Which of 9 crystals of four elements has a band gap on the k-point mesh of 1.8 eV, within 0.1 eV? The band gap on the k-point mesh is calculated with PBE+U in VASP, one candidate at a time. A gap below 0.1 eV counts as zero.

From earlier calculations, the formation energy is known for every candidate:

| candidate | structure | formation energy (eV/atom) |
|---|---|---|
| LiNi6Ag2F18 | P321 | −2.11 |
| LiFeAsO4 | Pnma | −1.93 |
| PrCrTeO6 | P-31c | −2.51 |
| CaGd3Pt2Si6 | P6/mmm | 0.05 |
| Cs5Mn2FeO6 | I-42d | −1.60 |
| Li2Gd3Au7Sn2 | Pnnm | −0.58 |
| Ba2SrMn3O9 | P6_3/mmc | −2.47 |
| Gd4ZrAl9In6 | R-3m | −0.35 |
| Sr3InFeO6 | R-3c | −2.58 |

Among crystals of four elements, a higher formation energy has mostly gone with a smaller band gap on the k-point mesh in earlier results. The choice follows this trend. The search starts with Sr3InFeO6, which gives 2.3 eV. The last result is too high. A higher formation energy points to LiFeAsO4 (−1.93 eV/atom), which gives 2.2 eV. That is too high, so the next candidate has a higher formation energy: Cs5Mn2FeO6, at −1.60 eV/atom. It gives 1.1 eV. The search for 1.8 eV ends without a match. Results so far and the search rule point to a formation energy between −1.93 eV/atom and −1.60 eV/atom. None of the remaining candidates lies there. Of all three runs, the one for LiFeAsO4 came closest, at 2.2 eV.